Target: a lattice parameter a of 3.660 Å for Al2AsP (P3m1), within 0.020 Å. The setting varied is share of P replaced by N, and the lattice parameter a is calculated with r2SCAN using GPAW 26.7.0. Only the following settings can be checked: 0, 33.3, 66.7 and 100 %.

At 100 %, the starting point, the result is 3.535 Å. Too low at the extreme setting means every candidate left lies on one side of it. The next run uses 66.7 % and returns 3.664 Å. Since this is within tolerance, the search ends after two runs. Between the runs, interpolation puts exactly 3.660 Å at about 67.7 %.